# Finding a wanted maximum atomic spin moment among crystals of space group P-3m1

The aim is to find, among 8 crystals of space group P-3m1, a crystal whose maximum atomic spin moment is 3.92 μB within 0.04 μB. We use LAK in VASP and calculate one candidate at a time. Before these calculations, all structures had been relaxed with PBEsol.

The density of states near the Fermi level of each candidate is known from previous calculations and is given in the table.

| candidate | DOS within 0.2 eV of the Fermi level (states/eV per atom) |
|---|---|
| VMnAs2 | 0.58 |
| LuScMn2O6 | 0.05 |
| Ni2Pt | 1.05 |
| VMnSb2 | 0.47 |
| Fe2Pt | 0.85 |
| MnPdTe2 | 0.45 |
| MnFe3Co2 | 0.55 |
| Mn3Zn2Au | 0.37 |

Earlier results for crystals of space group P-3m1 show that those with a higher density of states near the Fermi level mostly have a smaller maximum atomic spin moment. This guides the choice of candidates.

1. The first candidate is VMnSb2, and its maximum atomic spin moment comes out as 3.52 μB.
2. We need a higher value, so we choose MnPdTe2 with its lower density of states near the Fermi level of 0.45 states/eV per atom. It gives 3.93 μB.

This crystal meets the target of 3.92 μB, so the search stops after two runs.